**Search over biaxial strain in the (0001) plane for a specified effective hole mass of GaSe (P6_3/mmc)**

The aim is to find the biaxial strain in the (0001) plane that brings the effective hole mass of GaSe (P6_3/mmc) to 0.25 mₑ, within a tolerance of 0.01 mₑ. The calculations are carried out with PBEsol+D3(BJ) in VASP. The geometries were not relaxed in these calculations but taken from an earlier relaxation with PBE+D3(BJ). Only the settings -2.4, -1.2, 0 and +1.2 % were available for the calculations.

The initial run at 0 % returned 0.19 mₑ.

As the value is too low and the direction is not yet known, a second point was calculated at −2.4 %. The result was 0.26 mₑ.

The result agrees with the target of 0.25 mₑ within the tolerance, so no further runs are needed. The search took two runs.